This search concerns TeO3 (R-3c) and its in-plane stress. The target is -2.327 GPa, with a tolerance of 0.500 GPa. The setting to vary is the biaxial strain in the (10-10) plane, and the runs use r2SCAN in the unnamed plane-wave code. The available settings are limited to -1.6, -0.8, +0.8 and +1.6 %.

We begin with a run at +1.6 %. This gives 4.778 GPa.
The current value is too high. From physics, more stretching needs more tensile stress. The search therefore moves to -0.8 %. This run gives -2.504 GPa.
This is within the tolerance of the target. The search stops here.
If we interpolate between the runs, exactly -2.327 GPa corresponds to about -0.742 %.